Searching crystals that contain molybdenum for a wanted formation energy

Which of these 12 crystals that contain molybdenum has a formation energy of -0.569 eV/atom, within 0.060 eV/atom? I answered this with PBEsol calculations in the unnamed plane-wave code, one candidate after another.

Earlier calculations give the following mean nearest-neighbour distance for the candidates:

```
candidate  structure  mean nearest-neighbour distance (Å)
CoNiMo2         Pmmm                               2.5952
MoN         P6_3/mmc                               2.1456
Nb2CrMo3        R-3m                               2.6798
TaMoCS          P3m1                               2.2871
WMoGeC          P3m1                               2.2928
Ba3MoO6         C2/m                               2.1329
TiIr2Mo5       P-4m2                               2.5217
PtIrWMo         Pmm2                               2.7220
TaWMo           P3m1                               2.7408
W2MoSe9         Cmmm                               2.4449
MoTeO6          P4cc                               1.8533
WMo        CsCl type                               2.7202
```

The choice is guided by earlier results for crystals that contain molybdenum, where a larger mean nearest-neighbour distance has mostly come with a higher formation energy.

For TaWMo, the first candidate, I get -0.101 eV/atom. That is too high, so I take a crystal with a smaller mean nearest-neighbour distance: CoNiMo2, with 2.5952 Å. It gives -0.016 eV/atom. With CoNiMo2 the value went the wrong way, contrary to the rule of thumb. The mean nearest-neighbour distance alone does not decide it, and I go on. To bring the value down I go to a smaller mean nearest-neighbour distance: W2MoSe9 at 2.4449 Å gives 0.178 eV/atom. Against the rule of thumb, W2MoSe9 takes the value further from the target. So the mean nearest-neighbour distance is not the only factor, and the search continues. To bring the value down I go to a smaller mean nearest-neighbour distance: MoN at 2.1456 Å gives -0.596 eV/atom. I stopped here, since this crystal fits the target of -0.569 eV/atom.